# Volume per atom of Al3CuIr (P3m1) as a function of biaxial strain in the (10-10) plane

At which biaxial strain in the (10-10) plane does the volume per atom of Al3CuIr (P3m1) reach 15.430 Å³, within 0.030 Å³? Calculations with PBE in GPAW answer this question. At present, runs can be set up at -3.6, -2.4, -1.2 and 0 % only.

At 0 %, the first run gives 15.660 Å³. So far the value is too high. Since stretching a crystal usually gives it more volume, the next setting lies on the side that corrects this, and -2.4 % gives 15.183 Å³. A straight line through the last two runs reaches the target at about -1.2 %. The nearest available setting is -1.2 %, which gives 15.417 Å³. This lies within the tolerance, and the search ends here.

In the table that follows, each run is given in the order in which it was performed.

```
strain (%)  volume per atom (Å³)
0                         15.660
-2.4                      15.183
-1.2                      15.417
```